At which pressure does the volume per atom of SrZrAl2O6 (P4/mmm) come to 9.874 Å³, within 0.010 Å³? We answer this with PBEsol runs in the unnamed plane-wave code. The setup allows runs at 0, 2, 4 and 6 GPa and at no other settings.

We start at 0 GPa and get 9.964 Å³. So far the value is too high, and pressure lowers the volume per atom. This points to 4 GPa as the next setting. It gives 9.779 Å³.

From the last two runs a straight line gives roughly 1.9 GPa. We take 2 GPa as the nearest setting. Result: 9.869 Å³. The value is close enough to 9.874 Å³, so the search closes after three runs.